This search looks for the biaxial strain in the (100) plane that gives Ni8Si7Ge (Pm) an in-plane stress of -8.746 GPa, to within 0.700 GPa. Each run is a PBEsol calculation in VASP 6.6.1. Calculations are available only at -3, -1.5, +1.5 and +3 %.

The first run is made at +3 %. The result is 5.499 GPa. The result so far was too high. Since more stretching needs more tensile stress, the next run used +1.5 %. It gave 3.059 GPa.

The step went in the right direction but fell short. At -3 %, further along, the value is -8.578 GPa. The result lies within the tolerance. No further runs were needed.